On the biaxial strain in its plane required for a given mean nearest-neighbour distance in TlI (single layer)

The aim is to find the biaxial strain in its plane at which TlI (single layer) has a mean nearest-neighbour distance of 3.34 Å, to within 0.01 Å. Calculations were carried out with PBE in ABINIT 10.8.3. Only the following settings can be computed: 0, +1.5, +3 and +4.5 %.

Starting at +4.5 %, the calculation returns 3.27 Å. With the first run at the outermost setting and its value too low, only settings on the opposite side are left to consider. The next run, at +1.5 %, gives 3.32 Å. Fitting a straight line to the two most recent points suggests about +0.3 %. The closest setting that can be used is 0 %, where the result is 3.34 Å. This result is close enough to the target, within the stated tolerance, and the search ends at this point.

The runs described above are listed below in the order in which they were carried out.

| strain (%) | mean nearest-neighbour distance (Å) |
|---|---|
| 4.5 | 3.27 |
| 1.5 | 3.32 |
| 0 | 3.34 |